One of 10 crystals of space group C2/m that contain platinum is to be found whose Young's modulus is 93.87 GPa, to within 4.00 GPa. PET-MAD-S 1.6 calculations in UPET 0.3.1 treat one candidate at a time.

Each candidate's formation energy, as found in earlier calculations, is given in the table.

| candidate | formation energy (eV/atom) |
|---|---|
| Cs2PdPt2S4 | -0.9252 |
| Zr2PtSnS8 | -1.0988 |
| HfTiPt2S8 | -0.9889 |
| Ag2Pt3 | 0.0474 |
| ZnPtSe2 | -0.3973 |
| Li2PdPt2SN8 | 0.7114 |
| MgPtSe2 | -0.8048 |
| Hf4CdPt | -0.4037 |
| Li2Pd2PtSN8 | 0.7803 |
| CuAu2Pt3 | -0.0445 |

In earlier results for crystals of space group C2/m that contain platinum, formation energies and Young's moduli mostly rise together. A higher formation energy thus suggests a higher Young's modulus.

Starting with CuAu2Pt3, the calculation gives 135.99 GPa.

To lower the result, the next crystal has a lower formation energy: MgPtSe2, -0.8048 eV/atom, giving 71.33 GPa.

Drawing a straight line through the last two results gives a formation energy of about -0.5398 eV/atom. The closest remaining crystal is Hf4CdPt, at -0.4037 eV/atom, with 117.69 GPa.

All three runs are done, and none gives the wanted crystal. By the search rule and the results, its formation energy should be between -0.8048 eV/atom and -0.4037 eV/atom, but no untried candidate falls there. The closest result was 71.33 GPa, for MgPtSe2.